Screening crystals that contain aluminium for a target formation energy

Which of 10 crystals that contain aluminium has a formation energy of -0.304 eV/atom within 0.020 eV/atom? Formation energy is calculated one candidate at a time with PET-OMat-S in UPET. Earlier calculations give the mean nearest-neighbour distance of each candidate:

```
candidate   structure  mean nearest-neighbour distance (Å)
Sc3Al      Cu3Au type                                 3.13
Al3GaSb4          R3m                                 2.69
AlCo2Pt          Pmmm                                 2.50
LiAlGe         P4/nmm                                 2.63
AlGa2As2N        Imm2                                 2.24
Al2GaBBi4        P3m1                                 2.65
Sc2AlGaN4          Pm                                 1.97
Al3Cu3Ag2        C2/m                                 2.57
AlAgTe2         I-42d                                 2.70
TiAlCoNi         P4mm                                 2.53
```

The search is guided by earlier results for crystals that contain aluminium: where the mean nearest-neighbour distance is larger, the formation energy is mostly higher as well.

Al2GaBBi4 first. Its formation energy comes out as 0.371 eV/atom. The value is above the target, so the next candidate has a smaller mean nearest-neighbour distance. This is AlGa2As2N (2.24 Å), which gives -0.304 eV/atom. Match found after two runs: this crystal meets -0.304 eV/atom within tolerance.